Which pressure gives Si3Ge5 (P3m1) a minimum direct gap of 0.377 eV, within 0.004 eV? We address this with PBE calculations in CP2K 2026.2. Calculations are available only at 0, 0.5, 1, 1.5 and 2 GPa.

We begin with 0 GPa, which gives 0.354 eV.

The opening run, at an extreme setting, returns too low a value. This leaves settings on one side only. With 0.5 GPa, the result is 0.377 eV. With this result inside the tolerance, the search stops.